At which share of Pb replaced by Al does the lattice parameter a of Pb (fcc) reach 4.820 Å, give or take 0.050 Å? Calculations with PBEsol in VASP 6.6.1 can answer that. The possible settings are 0, 25, 75 and 100 %. Runs at other values are not an option.

A first calculation at 0 % yields 4.938 Å.

The opening run sat at one end of the range of settings, and its value was too high. With only one direction left to explore, we move to 25 %, which produces 4.796 Å. This is close enough to the target of 4.820 Å, and the search stops.